This search looked among 11 crystals of space group P3m1 for one with a band gap of 1.100 eV, within 0.070 eV. Candidates were calculated one after another using SCAN in GPAW 26.7.0. All crystal structures came from an earlier relaxation with PBEsol.

The mean atomic mass was available for all candidates before the search and is shown in the following table.

| candidate | mean atomic mass (u) |
|---|---|
| GaInN2 | 53.14 |
| MgZnTe2 | 86.22 |
| MgHg2SeS2 | 94.76 |
| HfSiC2 | 57.65 |
| YInN2 | 57.94 |
| SnSbCl | 91.97 |
| LiInS2 | 46.47 |
| Al4AsP3 | 34.47 |
| Al2BAs3 | 48.26 |
| In2SbAs | 106.58 |
| Al2SbAs | 62.66 |

For crystals of space group P3m1, earlier results indicated that the band gap is mostly smaller where the mean atomic mass is higher. This was used to pick candidates.

The search began with Al2BAs3, whose band gap came out as 0.667 eV.

Since the value was too low, Al4AsP3 was calculated next, as its mean atomic mass of 34.47 u was lower. The result was 1.986 eV.

From the last two results, a straight line pointed to a mean atomic mass of about 43.73 u. The remaining crystal closest to this was LiInS2, with 46.47 u. Its result was 1.087 eV.

This crystal met the target of 1.100 eV and was therefore the one sought.